Matching a required minimum direct gap within crystals of space group P4/mmm

Goal: among 9 crystals of space group P4/mmm, find one with a minimum direct gap of 0.9 eV within 0.1 eV. The minimum direct gap is computed with RPBE in VASP for one candidate after another. Earlier calculations give the mean nearest-neighbour distance for each candidate, as follows.

| candidate | mean nearest-neighbour distance (Å) |
|---|---|
| HfAl2PbO6 | 2.0122 |
| LaYAl2O6 | 2.0411 |
| BaSrHf2O6 | 2.2644 |
| YScN2 | 2.3777 |
| ScAlN2 | 2.1795 |
| LaLu2YO6 | 2.2865 |
| ZrHfPb2O6 | 2.2689 |
| ZrHfSn2O6 | 2.2581 |
| LuScN2 | 2.3369 |

Earlier results for crystals of space group P4/mmm show that those with a larger mean nearest-neighbour distance mostly have a smaller minimum direct gap. This relation guides the choice among the candidates.

1. I began with HfAl2PbO6. Its minimum direct gap comes out as 3.0 eV.
2. That is too high, so the next candidate should have a larger mean nearest-neighbour distance. I chose ScAlN2, whose mean nearest-neighbour distance is 2.1795 Å. It gives 0.8 eV.

The result meets the target value 0.9 eV, so this is the crystal I was looking for.